For La2MnAlO6 (P4/mmm), the pressure is sought at which the volume per atom amounts to 11.23 Å³, with a tolerance of 0.03 Å³. Calculations with PBE in the unnamed code serve to find it. The settings open to calculation are restricted to 0, 4, 8 and 12 GPa.

The starting point is 12 GPa, for which 10.82 Å³ is found. Because the current result is too low and pressure lowers the volume per atom, the search proceeds to 8 GPa. The value found there is 11.01 Å³. A linear estimate from the last two runs places the target at about 3.4 GPa. The run is therefore made at 4 GPa, the nearest available setting, and yields 11.22 Å³. The deviation from the target of 11.23 Å³ is within the tolerance, so the search stops here, after three runs in all.

All runs described in the preceding paragraphs are collected in the following table, in the order in which they were performed.

```
pressure (GPa)  volume per atom (Å³)
12                             10.82
8                              11.01
4                              11.22
```